This search covers 9 crystals of space group C2/m. It looks for a minimum direct gap of 1.3 eV, within 0.1 eV. Each run is a vdW-DF calculation in SIESTA 5.4.2 for a single candidate. Structures were not relaxed in this step. They had been relaxed beforehand with PBEsol.

The following table gives each candidate with its mean atomic mass, known beforehand.

| candidate | mean atomic mass (u) |
|---|---|
| In2CuAuO4 | 69.27 |
| TaNbO5 | 50.55 |
| ScGaN2 | 35.67 |
| MgSiO3 | 20.08 |
| YScN2 | 40.47 |
| AlInSe3 | 75.74 |
| ScInN2 | 46.95 |
| Pb5Te2Se3 | 152.81 |
| ScAlN2 | 24.99 |

Earlier results for crystals of space group C2/m show a trend. Those with a higher mean atomic mass mostly have a smaller minimum direct gap. This guides the choice of candidates.

The search starts with MgSiO3. The calculated minimum direct gap is 5.1 eV. The value lies above the target. So the next candidate should have a higher mean atomic mass. Pb5Te2Se3 is chosen, at 152.81 u. Its result is 0.7 eV. The last result is too low. A crystal with a lower mean atomic mass is next. This is In2CuAuO4, with a mean atomic mass of 69.27 u. It gives 0.5 eV. With In2CuAuO4, the value moved the wrong way. So the mean atomic mass alone does not decide the outcome. Since the value is too low, ScInN2 follows. Its mean atomic mass of 46.95 u is lower. The calculation gives 1.3 eV. The condition is fulfilled by this crystal. No further candidates are examined.